The task: find the share of Se replaced by S at which the electron affinity of PbSe (single layer) comes to 2.803 eV, within 0.010 eV. The runs use HSE06@PBE in GPAW. Each crystal structure was first relaxed with r2SCAN, then used in these calculations. The choice of settings is fixed. Calculations can be done at 0, 37.5, 50 and 87.5 %, and at no other values.

First try: 87.5 %. This gives 2.618 eV. Because the first run sat at the end of the range and came out too low, only one side can be searched. 37.5 % is tried next. It yields 2.832 eV. Next comes a linear estimate. The last two runs point to about 44 %. At 50 %, the closest setting, the result is 2.803 eV. This is within the tolerance. The search ends.